**Tuning the volume per atom of Mg3SeS2 (P-3m1) by biaxial strain in the (11-20) plane**

This section determines the biaxial strain in the (11-20) plane at which the volume per atom of Mg3SeS2 (P-3m1) reaches 18.328 Å³, within 0.050 Å³. The answer is obtained from LDA calculations in VASP. The available runs are restricted to the settings -2, -1, 0, +1 and +2 %.

Starting at +1 %, the calculation returns 18.054 Å³.

The last value was too low. Because stretching a crystal usually gives it more volume, the search continued at +2 %, where the value is 18.318 Å³.

With this result the target of 18.328 Å³ is met within the tolerance, and the search ends.